The question here is which of 10 films with (110) faces has an electron affinity of 3.10 eV, within 0.10 eV. We calculate the electron affinity one candidate at a time, with WC in PySCF 2.15.1. The structures used here were relaxed beforehand with PBEsol. The table below lists the band gap of each candidate, taken from earlier calculations.

```
candidate      crystal structure                     film  band gap (eV)
AlCuTe2(110)               I-42d                    8.5 Å            0.8
SiGe(110)            zinc blende          7.9 Å, H-capped            1.1
Cu5I2Cl3(110)                  –    9 Å, I at the surface            0.8
Pb5TeSe4(110)               C2/m                    8.2 Å            0.9
Hg3SeS2(110)                   –  12 Å, Se at the surface            0.4
HgS(110)                       –   12 Å, S at the surface            0.5
CsCl(110)              CsCl type                   11.5 Å            4.6
CuCl(110)                      –   9 Å, Cl at the surface            1.1
Rb2IBr(110)               P4/mmm                   17.7 Å            4.0
CsKSe(110)          half-Heusler                    5.7 Å            1.7
```

Earlier results for films with (110) faces show that those with a larger band gap mostly have a smaller electron affinity. This guides which candidate to try next. We start with Pb5TeSe4(110), which gives 3.77 eV. The result is above the target. Next is CsKSe(110), whose band gap is larger at 1.7 eV, and it comes out at 1.28 eV. That is too low, so we move to a crystal with a smaller band gap: SiGe(110), at 1.1 eV. It gives 3.14 eV. The result lies within the tolerance, which makes this crystal the answer.